### Which of the films that contain aluminium meets a target surface energy

Target: a surface energy of 1.90 J/m², within 0.07 J/m². Candidates: 16 films that contain aluminium. Method: MACE-MPA-0+D3(BJ) in MACE, one calculation per candidate.

The table below shows each candidate's mean nearest-neighbour distance, as found in earlier calculations.

| candidate | crystal structure | film | mean nearest-neighbour distance (Å) |
|---|---|---|---|
| Al3In3Sb2AsP3(10-10) | P31m | 6.3 Å | 2.464 |
| Al2TeC(11-20) | R3m | 5.4 Å | 2.093 |
| Al3As2P(11-20) | P3m1 | 8.0 Å | 2.377 |
| AlN(001) | rock salt | 16.2 Å | 1.996 |
| AlInCu2O4(010) | C2/m | 6.1 Å | 1.875 |
| ScAl2Ga3N6(10-10) | P31m | 9.7 Å | 1.884 |
| ScAl3Ga2N6(010) | C2/m | 4.5 Å | 1.990 |
| Al2InSbAs2(100) | Imm2 | 8.4 Å | 2.509 |
| Al2SbAs(11-20) | P3m1 | 8.4 Å | 2.488 |
| AlAs(11-20) | wurtzite | 10.0 Å | 2.433 |
| Al2InP2N(11-20) | P3m1 | 3.7 Å | 2.116 |
| Al2Ga3As5(11-20) | R3m | 4.1 Å | 2.427 |
| AlIn2Cu3O6(100) | C2/m | 14.3 Å | 1.891 |
| GaAlSb2(11-20) | R3m | 6.6 Å | 2.631 |
| Al2Ga2InSb5(11-20) | R3m | 6.7 Å | 2.654 |
| ZnAl4As4Se(11-20) | R3m | 6.0 Å | 2.414 |

In earlier results for films that contain aluminium, a lower surface energy mostly came with a larger mean nearest-neighbour distance, so the mean nearest-neighbour distance serves as a guide.

First up is Al2InSbAs2(100), which gives 0.69 J/m².

The result is below the target. Moving to a smaller mean nearest-neighbour distance, we try ScAl3Ga2N6(010) (1.990 Å), which gives 2.86 J/m².

Too high, so the next pick has a larger mean nearest-neighbour distance. That is Al3As2P(11-20), at 2.377 Å, and it comes out at 0.92 J/m².

A linear estimate from the last two results points to a mean nearest-neighbour distance of about 2.182 Å. The closest remaining candidate is Al2InP2N(11-20) (2.116 Å), which gives 0.57 J/m².

Here the rule of thumb fails: Al2InP2N(11-20) lands further from the target. Mean nearest-neighbour distance is clearly only part of the picture. The search continues. Since the value falls short, we turn to AlN(001), with a smaller mean nearest-neighbour distance of 1.996 Å. The result is 1.94 J/m².

This crystal meets the target, so the search is done.